The aim is a mean nearest-neighbour distance of 2.7635 Å for Ti3Te4 (C2/m), within 0.0008 Å, and the setting to vary is the biaxial strain in the (001) plane. Each run is a PBE calculation in VASP. Runs are possible at -1, -0.5, 0, +0.5 and +1 %, and at no other settings.

My first calculation is at 0 %. It gives 2.7589 Å.

Since the value is too low and stretching a crystal usually moves its atoms apart, I shift to +1 %. The result there is 2.7668 Å.

A straight line through the last two runs reaches the target at about +0.58 %. The nearest setting available is +0.5 %, which gives 2.7630 Å.

That meets the target 2.7635 Å within the tolerance, and I stop.

For reference, here are all of these runs in the order I carried them out.

```
strain (%)  mean nearest-neighbour distance (Å)
0                                        2.7589
1                                        2.7668
0.5                                      2.7630
```